Target: a minimum direct gap of 0.7 eV, within 0.1 eV. Candidates: 9 crystals of space group I-4m2 that contain oxygen. Each is calculated in turn with LDA in GPAW 26.7.0. Atomic positions and cells were first relaxed with PBE. Each candidate's mean atomic mass, known beforehand, is given below.

| candidate | mean atomic mass (u) |
|---|---|
| ZrHfO4 | 55.6 |
| ScNbSi2O8 | 26.8 |
| YNbSi2O8 | 30.5 |
| ZrHfSi2O8 | 37.8 |
| ZrTiO4 | 33.8 |
| YTaGe2O8 | 45.3 |
| LuNbSi2O8 | 37.7 |
| LaNbSi2O8 | 34.7 |
| VAlO4 | 23.7 |

Earlier results for crystals of space group I-4m2 that contain oxygen show that those with a higher mean atomic mass mostly have a larger minimum direct gap. This guides the choice of candidate.

First: ScNbSi2O8. Result: 3.0 eV.

Too high. Next comes VAlO4, with a lower mean atomic mass of 23.7 u. Result: 0.7 eV.

That matches 0.7 eV within the tolerance. The search stops after two runs.